## The pressure that gives InTlSeS (P4/mmm) a chosen mean nearest-neighbour distance

The mean nearest-neighbour distance of InTlSeS (P4/mmm) should come to 2.904 Å, within 0.002 Å. The pressure that achieves this is sought with PBE in GPAW. The available settings are 0, 0.5, 1 and 2 GPa, and nothing in between can be run.

The first run, at 0 GPa, gives 2.919 Å. Because pressure usually brings the atoms closer together, a value that is too high calls for a move toward 1 GPa. There the result is 2.904 Å. This lies within the tolerance. Done in two runs.